Which biaxial strain in the (100) plane gives CdCu2SiTe4 (I-42m) a band gap of 2.95 eV? A deviation of up to 0.01 eV is accepted. The band gap is calculated with SOGGA11-X in VASP. The structures were relaxed beforehand with HSE06. Only -4.5, -3, -1.5 and 0 % are open to calculation.

The first setting tried is -1.5 %. It yields 2.92 eV.

The result lies below the target. Which way to move is not yet clear, so a second run follows at -3 %. It gives 2.85 eV.

That step made the result worse. Going the other way, to 0 %, gives 2.96 eV.

This is within the tolerance. The search ends.